## Screening of crystals of three elements for a target density

The search concerns which of 11 crystals of three elements has a density of 3.8 g/cm³ to within 0.2 g/cm³. Candidates are evaluated one by one using AM05 in Quantum ESPRESSO. The mean atomic mass of each candidate, known beforehand, is listed below.

```json
[
  {"candidate": "KPtF3", "structure": "cubic perovskite", "mean atomic mass (u)": 58.2},
  {"candidate": "BaGeO3", "structure": "Amm2", "mean atomic mass (u)": 51.6},
  {"candidate": "KZnF3", "structure": "cubic perovskite", "mean atomic mass (u)": 32.3},
  {"candidate": "InHgO", "structure": "P4/mmm", "mean atomic mass (u)": 110.5},
  {"candidate": "LaNbO4", "structure": "P-4m2", "mean atomic mass (u)": 49.3},
  {"candidate": "YGaN2", "structure": "P4/mmm", "mean atomic mass (u)": 46.7},
  {"candidate": "GaAlP2", "structure": "P3m1", "mean atomic mass (u)": 39.7},
  {"candidate": "MgOsO3", "structure": "R-3c", "mean atomic mass (u)": 52.5},
  {"candidate": "Zn2CdO3", "structure": "I-4m2", "mean atomic mass (u)": 48.5},
  {"candidate": "ZrSiC2", "structure": "P3m1", "mean atomic mass (u)": 35.8},
  {"candidate": "ZrVC2", "structure": "P-6m2", "mean atomic mass (u)": 41.5}
]
```

Among crystals of three elements, a higher density has mostly been found together with a higher mean atomic mass in earlier work. The selection is guided accordingly. Calculation of the first candidate, BaGeO3, gives 6.0 g/cm³. The value exceeds the target, so a candidate with a lower mean atomic mass is chosen. For KZnF3 (32.3 u), 3.9 g/cm³ is obtained. This result is within the tolerance, so this crystal was identified as the one sought.